Searching crystals that contain silicon for a chosen band gap

Here the task was to find, among 14 crystals that contain silicon, a crystal with a band gap of 5.018 eV (tolerance 0.200 eV). We worked through them one by one with r2SCAN+rVV10 calculations in the unnamed plane-wave code. The table below gave the mean nearest-neighbour distance for every candidate, taken from earlier calculations.

| candidate | structure | mean nearest-neighbour distance (Å) |
|---|---|---|
| ZrSiO4 | I4_1/a | 1.7308 |
| PdPtSi2 | Pmc2_1 | 2.4221 |
| Si5Pb3 | Pmm2 | 2.4934 |
| Al4Si4Te3S | Pm | 2.4464 |
| Al4Si4TeS3 | Pm | 2.3591 |
| SiC | zinc blende | 1.8846 |
| ZrSi3O8 | P3m1 | 1.6330 |
| SiSnPb2P4 | I-4 | 2.4491 |
| Lu2Si2O7 | C2/m | 1.7285 |
| ZrNi6Si4 | P-6m2 | 2.2983 |
| Co2IrRuSi8 | Pmmm | 2.3169 |
| Si2Sn | P3m1 | 2.4669 |
| Sc2SiGeO7 | Cm | 1.7444 |
| LiCoIrSi | P3m1 | 2.3530 |

We relied on a trend from earlier results for crystals that contain silicon: a larger mean nearest-neighbour distance mostly came with a smaller band gap.

The first candidate was Lu2Si2O7, and its band gap came out as 5.225 eV. With the result above the target, we chose Sc2SiGeO7, which had a larger mean nearest-neighbour distance at 1.7444 Å, and got 5.069 eV. That matched 5.018 eV, which made this the crystal we had been after.